The question is which of 12 crystals that contain lanthanum has a band gap of 1.1 eV, within 0.1 eV. I calculated the band gap one candidate at a time with PBEsol in CP2K 2026.2.

The mean atomic mass is already known for every candidate, as listed below.

| candidate | structure | mean atomic mass (u) |
|---|---|---|
| LaPdSn | P-62m | 121.35 |
| LaGa2BiO6 | P4/mmm | 58.33 |
| KLaTaInO6 | P4mm | 56.98 |
| La2CuAgAs4 | P-4m2 | 93.62 |
| KLaTaBiO6 | P4mm | 66.39 |
| LaMnFeIr2As12 | P-1 | 90.19 |
| La5LuO9 | P3m1 | 67.57 |
| LaHf2CuO6 | P4/mmm | 65.54 |
| La3Hg | I4/mmm | 154.33 |
| NaLaO2 | R-3m | 48.47 |
| La3YO6 | Pm | 60.16 |
| LaAlInN3 | P3m1 | 53.79 |

In earlier results for crystals that contain lanthanum, the ones with a higher mean atomic mass mostly had a smaller band gap, which is what I used here.

1. I started with La5LuO9, which gives 3.6 eV.
2. This is too high, so a crystal with a higher mean atomic mass is next: LaPdSn, with 121.35 u. It gives 0.0 eV.
3. Linearly, the last two results point to a mean atomic mass of about 104.92 u. The nearest remaining crystal is La2CuAgAs4 with 93.62 u. It comes out at 0.0 eV.
4. To bring the value up, LaMnFeIr2As12 is chosen for its lower mean atomic mass (90.19 u). Result: 0.3 eV.

So the search ends without a result this time. Given what I've computed and the rule I followed, a mean atomic mass between 67.57 u and 90.19 u is what I'd need, but there's no untried candidate left in that range. The value that came closest was that of LaMnFeIr2As12, 0.3 eV, and that was after four runs.